## Control of the lattice parameter c of K4VBiCl12 (R-3m) through the pressure

We sought the pressure at which the lattice parameter c of K4VBiCl12 (R-3m) reaches 33.331 Å, within 0.100 Å. The lattice parameter c was calculated with PBEsol in GPAW. Only 0, 1.5, 3 and 6 GPa are available as settings for the runs.

The first run, at 0 GPa, gives 34.058 Å. The current result is too high. Because pressure usually shortens the lattice parameters, the search moved to 3 GPa, which gave 32.783 Å.

From a straight line through the last two results, the target lies at about 1.7 GPa. At 1.5 GPa, the closest setting, the value is 33.282 Å. With 33.282 Å at 1.5 GPa, the target is met after three runs.